The task is to find the biaxial strain in the (001) plane at which the maximum atomic spin moment of V3C2F (P-4m2) reaches 0.73 μB, to within 0.01 μB. Calculations with PBE in VASP are used to answer it. The settings that can be calculated are -0.75, 0, +0.75 and +1.5 %. Values in between cannot be run.

At -0.75 % the result is 0.63 μB. The initial run was made at a limit of the range, and its value is below the target. With only one side left to explore, the next run is +0.75 %. The result is 0.68 μB. Still short of the target, though moving towards it. At +1.5 %, further on, the result is 0.72 μB. That lies within tolerance, and no further runs are needed.